We want the biaxial strain in the (0001) plane at which Y2ScInN4 (R3m) has a volume per atom of 12.88 Å³. A tolerance of 0.05 Å³ is allowed. The runs use PBE in VASP 6.6.1. Runs are possible only at -4.5, -3, -1.5 and 0 %.

Starting at 0 % gives 13.50 Å³. The value so far is too high. Since stretching a crystal usually gives it more volume, the next setting is -3 %. It gives 12.90 Å³. This is within the tolerance. The search ends after two runs.